Finding the biaxial strain in the (0001) plane that gives WMoTe4 (P-6m2) a target mean nearest-neighbour distance

We look for the biaxial strain in the (0001) plane at which WMoTe4 (P-6m2) has a mean nearest-neighbour distance of 2.730 Å, within 0.001 Å, and run rev-vdW-DF2 calculations in VASP 6.6.1 to find it. For this question, the data set offers runs at -2.25, -1.5, -0.75 and 0 % and nowhere else.

At -2.25 %, the first calculation yields 2.721 Å.

Because the value is too low and stretching a crystal usually moves its atoms apart, the search chooses -0.75 % next. That run returns 2.730 Å. The target, 2.730 Å, is reached within the tolerance, and the search stops.